Calculations with PBE+D2 in Quantum ESPRESSO 7.5 are used to identify the pressure that brings the mean nearest-neighbour distance of MoTeS (R3m) to 2.5290 Å, within 0.0009 Å. Only the settings 0, 1, 2 and 4 GPa are accessible to calculation.

The starting point is 4 GPa, which gives 2.5112 Å.

It is known that pressure usually brings the atoms closer together. As the value at this stage is too low, the search proceeds to 2 GPa, which gives 2.5196 Å.

The last two runs, joined by a straight line, indicate the target at roughly -0.2 GPa. The closest setting that can be used is 0 GPa, where the result is 2.5289 Å.

With this result the target of 2.5290 Å is met within the tolerance, and the search is complete.